**Target mean nearest-neighbour distance for Li2TaNbS6 (R3): search over the biaxial strain in the (0001) plane**

Calculations with PET-OMat-S in UPET 0.3.1 are used to find at which biaxial strain in the (0001) plane the mean nearest-neighbour distance of Li2TaNbS6 (R3) comes to 2.362 Å, within 0.001 Å. Calculations can be done at -2, -1, 0, +1 and +2 % only.

The search begins at +2 %, which gives 2.376 Å.
The current result is too high. It is known that stretching a crystal usually moves its atoms apart. This points to +1 %, which gives 2.370 Å.
From a straight line through the last two points, the target lies at about -0.3 %. The run at 0 % gives 2.364 Å.
We go further in the same direction, to -1 %. The result is 2.359 Å.
-1 % and 0 % are neighbours, and the target of 2.362 Å falls between their results. Neither is within the tolerance. No setting meets the target. The nearest result is 2.364 Å, from 0 %. Linear interpolation puts the target at about -0.4 %.